The question here is at which biaxial strain in the (11-20) plane the volume per atom of AlInO3 (R3m) reaches 10.79 Å³, within 0.02 Å³. We answer it with AM05 calculations in SIESTA 5.4.2. Calculations are possible at -3, -2, -1 and 0 %, and at no other settings.

We start at 0 % and get 11.10 Å³.
The current result is too high. It is known that stretching a crystal usually gives it more volume, so the search continues with -1 %. This gives 10.99 Å³.
From the last two runs, a linear estimate lands at about -2.8 %. The closest setting we have is -3 %. There the value is 10.78 Å³.
That is close enough to 10.79 Å³, and the search ends after three runs.